In this section, the biaxial strain in the (0001) plane was sought at which the volume per atom of ScAl3O6 (R3) reached 9.150 Å³ to within 0.009 Å³. The runs were made with rigid-ion Morse in LAMMPS. Only the settings -1.5, -1, -0.5 and 0 % were open to calculation.

The first run, at 0 %, gave 9.217 Å³.

The value obtained so far was too high. Since stretching a crystal usually gives it more volume, the next run used -1 %, which gave 9.096 Å³.

A straight line through the two most recent runs met the target at roughly -0.55 %. Since -0.5 % was the nearest available setting, it was taken next. It gave 9.156 Å³.

This result met the target of 9.150 Å³ within the tolerance, which ended the search after three runs.